A value of the thickness of a film with (110) faces is looked for at which the band gap of HgSe (zinc blende) lies within 0.1 eV of 0.5 eV. The calculations are done in VASP with r2SCAN. For this question, the settings at which runs can be carried out are 4.3, 6.5, 8.7 and 10.9 Å, and no others.

A value of 0.9 eV is found in the first run, which is made at 6.5 Å. Here the result lies too high. To find out which way to go, a second run is needed, and it is made at 4.3 Å. A value of 1.4 eV is obtained. Going the other way, the next run is made at 8.7 Å. This is done because the last step led away from the target. It gives 0.8 eV. The last step went in the right direction but not far enough. The next run is therefore made further on, at 10.9 Å, and gives 0.5 eV. The target is therefore met within the tolerance, and the search ends here after four runs.